To find which of 12 crystals of space group I-4m2 that contain arsenic has an elastic constant C44 of 43.19 GPa, within 1.00 GPa, we run PET-MAD-S 1.6 calculations in UPET on one candidate at a time.

Each candidate's formation energy is known from earlier calculations and is shown below.

```
candidate,formation energy (eV/atom)
In5As4P,-0.376
Al2BAs2P,-0.316
Al2GaSb2As,-0.341
Al3SbAs2,-0.469
In5Sb4As,-0.255
Al5As4P,-0.635
Al2GaAsP2,-0.618
AlIn2SbAs2,-0.364
Ga2InAs3,-0.405
Ga5As4P,-0.454
InB2Sb2As,0.234
Ga2InAsP2,-0.427
```

For crystals of space group I-4m2 that contain arsenic, earlier results suggest that the elastic constant C44 is mostly lower when the formation energy is higher. We let this guide the search. We start with Al3SbAs2. Its elastic constant C44 comes out as 46.41 GPa. This lies above the target. A crystal with a higher formation energy comes next, namely Ga2InAs3 (−0.405 eV/atom), and the result is 44.76 GPa. Fitting a straight line to the last two points suggests a formation energy of about −0.344 eV/atom. The candidate closest to that is Al2GaSb2As (−0.341 eV/atom): 43.00 GPa. This is the crystal we were looking for.